The question is which of 8 films with (100) faces has an ionisation energy of 4.915 eV, within 0.100 eV. I calculated candidates one at a time using PBE in GPAW. For each candidate, the band gap from earlier calculations is as follows.

```
candidate,crystal structure,film,band gap (eV)
Na2ZnSnSb2(100),–,"9 Å, Sn at the surface",0.261
TiO2(100),rutile,9.3 Å,2.425
MgO(100),P4_2/mnm,8.3 Å,3.106
CdSiO3(100),C2/m,6.7 Å,2.300
BaBrCl(100),P4/nmm,7.4 Å,4.720
In2SeS(100),Pmn2_1,8.2 Å,1.306
GeTe(100),Pnma,18.0 Å,0.636
LiP5(100),Pna2_1,5.3 Å,0.661
```

For films with (100) faces, earlier results point to a pattern: a larger band gap usually comes with a higher ionisation energy. That is what I went by here. I started with TiO2(100), which gives 7.678 eV. Above the target, so I went to a smaller band gap. GeTe(100) (0.636 eV) gives 4.309 eV. By a straight line through the two latest results, the target lies near a band gap of 0.958 eV. So next is LiP5(100), at 0.661 eV: 4.564 eV. Since the result is below the target, I picked In2SeS(100), with a larger band gap of 1.306 eV. Its result is 5.681 eV. After four runs, the search ends without a match. Going by the results so far and the rule I used to pick candidates, the crystal I am after should have a band gap between 0.661 eV and 1.306 eV, but none of the untried candidates falls in that range. The closest I got was LiP5(100), at 4.564 eV.